# Finding a match in transverse speed of sound among crystals of space group C2/c

I wanted one of 9 crystals of space group C2/c with a transverse speed of sound of 4.04 km/s, within 0.07 km/s. The candidates were calculated one by one with PBEsol in VASP 6.6.1.

Known mean atomic mass for all candidates:

```
candidate,mean atomic mass (u)
CaSi2O5,22.03
PdAs2,85.42
MgZnSi2O6,24.18
AlInS2,51.48
NiP2,40.21
PtAs2,114.97
NiAs2,69.51
FeAs4,71.11
CsLuC2O6,42.79
```

Among crystals of space group C2/c, the earlier data show mean atomic mass and transverse speed of sound mostly moving in opposite directions: a higher mean atomic mass usually means a lower transverse speed of sound. The choice of candidates follows that.

Starting with AlInS2, the calculated transverse speed of sound is 1.78 km/s. That's too low, so next is a crystal with a lower mean atomic mass: CaSi2O5, at 22.03 u. It gives 4.40 km/s. The linear estimate from the last two results is a mean atomic mass of about 26.08 u. MgZnSi2O6 comes closest among those left, with 24.18 u, and gives 4.06 km/s. This crystal fits 4.04 km/s, which means the search is over after three runs.